Goal of this workflow: a bulk modulus of 69.4 GPa (within 0.7 GPa) for InAs (zinc blende), reached by adjusting the share of In replaced by Ga. Each run is a PBEsol calculation in VASP. You can choose from 0, 25, 50, 75 and 100 %. Other settings cannot be run.

The first run, at 0 %, gives 55.8 GPa. With the first run at the end of the range already too low, every remaining candidate lies on one side. The workflow picks 25 % and obtains 58.4 GPa. The direction is right and the step was too short. Going on to 50 %, we get 60.9 GPa. Still short of the target after a step in the right direction. At 75 %, further along, the value is 63.7 GPa. The last step went the right way but not far enough, so we go further, to 100 %. It gives 69.5 GPa. The result falls within the tolerance, which completes the search. For exactly 69.4 GPa, interpolation between the runs gives a setting of roughly 99.6 %.